Among 10 crystals of three elements, the task is to identify a crystal whose minimum direct gap equals 0.426 eV within 0.100 eV. Each candidate in turn is calculated with PBEsol in VASP 6.6.1. Structural relaxation had been carried out with PBE before the properties were calculated.

Each candidate's mean atomic mass is known from the outset and is listed below.

| candidate | structure | mean atomic mass (u) |
|---|---|---|
| Li2SiO3 | Cmc2_1 | 15 |
| CdZnS2 | R3m | 60 |
| Zr3HfS8 | P-4m2 | 59 |
| Rb5CuSe3 | P-62m | 81 |
| ScBiO3 | R3m | 60 |
| Al2AsP | Cm | 40 |
| SrPdF4 | I4/mcm | 45 |
| Si7SnC8 | Pm | 26 |
| KCO2 | Pbam | 21 |
| CaGe2O5 | P-1 | 33 |

The choice was guided by a trend seen in earlier results for crystals of three elements, namely that a higher mean atomic mass mostly comes with a smaller minimum direct gap.

For SrPdF4, the first candidate, the minimum direct gap is 1.028 eV. Since the result lies above the target, the next candidate should have a higher mean atomic mass. This is Zr3HfS8, with 59 u, and its calculation gives 0.793 eV. By a linear estimate from the last two runs, the target lies at a mean atomic mass of about 81 u. The calculation for the nearest remaining candidate, Rb5CuSe3 with 81 u, gives 0.431 eV. The result agrees with the target of 0.426 eV within the tolerance, and the search among the crystals ends here.